Target: a volume per atom of 30.16 Å³, within 0.80 Å³. Candidates: 14 crystals of three elements. Each is calculated in turn with PBEsol, using the unnamed code.

The table lists the known mean atomic mass of each candidate.

\begin{tabular}{lrr}
\hline
candidate & structure & mean atomic mass (u) \\
\hline
MnNiO3 & R-3 & 32 \\
CaZrAs2 & R-3m & 70 \\
BaCd2P2 & P-3m1 & 85 \\
TiHgO3 & R-3c & 59 \\
ZnBrF & R3m & 55 \\
La2In8Rh & P4/mmm & 118 \\
SbSI & Pnma & 94 \\
Mn3SnN & Pm-3m & 60 \\
Cr2GeC & P6\_3/mmc & 47 \\
GeSb2Te4 & R3m & 118 \\
CrPdO2 & R-3m & 48 \\
AgInTe2 & I-42d & 119 \\
Ru2AlC & P6\_3/mmc & 60 \\
RbOH & P2\_1/m & 34 \\
\hline
\end{tabular}

The choice uses a trend from earlier results for crystals of three elements: where the mean atomic mass is higher, the volume per atom is mostly larger.

The search starts with TiHgO3, which gives 11.31 Å³. Too low, so next a crystal with a higher mean atomic mass: AgInTe2, at 119 u. It gives 33.02 Å³. Since the value is too high, the next candidate has a lower mean atomic mass: GeSb2Te4, with 118 u. Result: 29.90 Å³. This is the crystal sought, and the search stops here after three runs.